**Matching a target volume per atom across crystals that contain antimony**

We search 8 crystals that contain antimony for one with a volume per atom of 25.186 Å³, within 0.700 Å³, and calculate each candidate in turn with MACE-MPA-0+D3(BJ) in MACE.

The table lists the mean atomic mass of each candidate, which is already known.

```
candidate           mean atomic mass (u)
Sb3AsTe4Se2 (R3m)                    111
Mg3Sb2 (P-3m1)                        63
Ga4Sb3As (R3m)                        90
Al3SbAsP (Cm)                         51
Bi2Sb2Te3Se3 (R3m)                   128
BiSbTe2S (C2/m)                      124
SrLaZnSbO6 (F-43m)                    51
Si3Sb2O9 (P6_3/m)                     34
```

The choice of candidates follows earlier results for crystals that contain antimony, in which those with a higher mean atomic mass mostly show a larger volume per atom.

We start with BiSbTe2S, which gives 30.142 Å³. We need a lower result, so we take Ga4Sb3As, with a lower mean atomic mass of 90 u. The calculation gives 27.247 Å³. Fitting a straight line to the last two results gives about 66 u for the mean atomic mass. The closest candidate left is Mg3Sb2 (63 u), which yields 25.603 Å³. That makes this crystal the one we want, and we stop here.